The task is to find the thickness of a hydrogen-capped film with (11-20) faces at which SiGe (wurtzite) has a band gap of 1.340 eV, to within 0.050 eV. The answer is sought through PBE calculations in GPAW 26.7.0. Results can be obtained at 5.9, 7.9, 9.9 and 11.9 Å and at no other setting.

A first run at 7.9 Å gives 1.699 eV.

With the value too high and only one run available, the direction is unknown, and a second run at 11.9 Å returns 1.161 eV.

With the target between the values for 7.9 Å and 11.9 Å, the next calculation is made at 9.9 Å, yielding 1.368 eV.

This falls within the tolerance of the target, so the search ends.